The candidates are 9 crystals of three elements. The goal is a transverse speed of sound of 2.33 km/s, within 0.07 km/s. We calculate the transverse speed of sound of one candidate after another, with PET-OMat-S in UPET.

Known values of the mean atomic mass for all candidates:

```
candidate,structure,mean atomic mass (u)
Zn4TeS3,P3m1,60.66
Ca2CoO3,Immm,31.18
Sc2InN3,I4/mmm,41.13
CoCuRu2,P-6m2,81.15
AlCu2Sn3,Fmm2,85.03
HfVS4,Pc,59.61
YInN2,Pm,57.94
Ni2SiGe,Pmm2,54.53
Ta2Al3Ru3,Pmmm,93.26
```

Among crystals of three elements, earlier results link mean atomic mass and transverse speed of sound. A higher mean atomic mass mostly means a lower transverse speed of sound. We pick candidates on that basis.

We begin with CoCuRu2 and get 3.23 km/s.

Above the target. The next candidate, Ta2Al3Ru3, has a higher mean atomic mass of 93.26 u. It gives 2.34 km/s.

The result meets 2.33 km/s. This is the crystal we sought, found after two runs.